## Which biaxial strain in the (0001) plane gives Mg2ZnO3 (P-3m1) the mean nearest-neighbour distance we want?

The task is to find the biaxial strain in the (0001) plane at which Mg2ZnO3 (P-3m1) has a mean nearest-neighbour distance of 2.108 Å, within 0.003 Å, using r2SCAN calculations in VASP. Runs are possible at -1.2, 0, +1.2 and +2.4 %, and at no other settings.

A first calculation is made at 0 %. It returns 2.101 Å. The result so far is too low, and physics points the way: stretching a crystal usually moves its atoms apart. Moving accordingly to +1.2 % gives 2.114 Å. The two neighbouring settings 0 % and +1.2 % straddle the target of 2.108 Å, but neither result is close enough to count. The smaller miss belongs to +1.2 %, with 2.114 Å. Joining the two results with a straight line puts the target at about +0.6 %.